This search looks for the biaxial strain in the (10-10) plane that brings the band gap of ZnTe (wurtzite) to 1.363 eV within 0.005 eV. All runs use N12 in VASP. At present, the calculations can be carried out at -2.4, -1.6, -0.8 and 0 % only.

A first run at 0 % comes out at 1.325 eV. Too low at the extreme setting means the remaining settings are all on one side. The next run uses −1.6 % and returns 1.391 eV. A straight line through the last two runs reaches the target at about −0.92 %. The nearest available setting is −0.8 %, which gives 1.363 eV. The search is complete after three runs, since the value meets the tolerance.